Aim: find the biaxial strain in the (0001) plane at which Al2PN (R3m) has a strain normal to the plane of 2.087 % (tolerance 0.200 %). Method: LDA, run in SIESTA 5.4.2. Possible settings for the runs: -3, -1.5, +1.5 and +3 % only.

Run 1, at −1.5 %, gives 0.779 %.
The result is too low, and a crystal that is stretched in a plane usually gets thinner across it. Moved to −3 % accordingly, which gives 1.952 %.
That meets the target of 2.087 % within tolerance. No further runs needed.